### Selecting from films with (0001) faces by minimum direct gap

This search asks which of 11 films with (0001) faces reaches a minimum direct gap of 1.3 eV, within 0.1 eV. The minimum direct gap is computed for a single candidate at each step, with PBEsol in Quantum ESPRESSO 7.5. For each candidate, the mean nearest-neighbour distance is known from earlier calculations and appears below.

```
candidate       crystal structure                               film  mean nearest-neighbour distance (Å)
AlP(0001)                    R-3m                              6.6 Å                                2.249
CaCd2Sb2(0001)                  –             8 Å, Cd at the surface                                2.844
GeO2(0001)                 P3_121                              5.7 Å                                1.701
SnO2(0001)                 P3_121                              6.3 Å                                1.978
CdSnO3(0001)                  R-3                             20.0 Å                                2.088
Y2O3(0001)                   R-3c                             10.0 Å                                2.157
Si3F(0001)                      –   10 Å, H-capped, F at the surface                                1.975
SiO2(0001)                 P3_121                              7.3 Å                                1.587
Na3Bi(0001)              P6_3/mmc                              4.8 Å                                3.101
Si3Cl(0001)                     –  10 Å, H-capped, Cl at the surface                                2.203
Si5Se2O8(0001)                  –             9 Å, Se at the surface                                1.681
```

Among films with (0001) faces, a larger mean nearest-neighbour distance has mostly gone with a smaller minimum direct gap in earlier results, which helps us decide what to try.

1. We start with SnO2(0001), whose minimum direct gap comes out as 1.5 eV.
2. We need to come down, so we try a larger mean nearest-neighbour distance: CdSnO3(0001) at 2.088 Å, which gives 1.3 eV.

CdSnO3(0001) meets the target with 1.3 eV, after two runs.